Tuning the lattice parameter b of CdAg2I4 (I-42m) through the share of Ag replaced by Cu

For CdAg2I4 (I-42m), the lattice parameter b is to be brought to 8.9942 Å, within 0.0300 Å, by varying the share of Ag replaced by Cu. Calculations with r2SCAN in VASP 6.6.1 supply the values. The accessible settings are limited to 0, 25, 50, 75 and 100 %.

The search begins at 100 %, which gives 8.6510 Å. A value too low at the extreme setting leaves settings on one side only. Of these, 75 % comes next. Its result is 8.7864 Å. By a linear estimate from the two most recent runs, the target lies at about 37 %. At 25 %, the nearest available setting, the result is 9.0743 Å. A linear estimate from the last two results puts the target near 39 %. The closest setting available, 50 %, gives 8.9756 Å. The search ends here, after four runs. The result is within the tolerance.

Below, the same runs appear in tabular form, earliest first.

```
share replaced (%)   b (Å)
100                 8.6510
75                  8.7864
25                  9.0743
50                  8.9756
```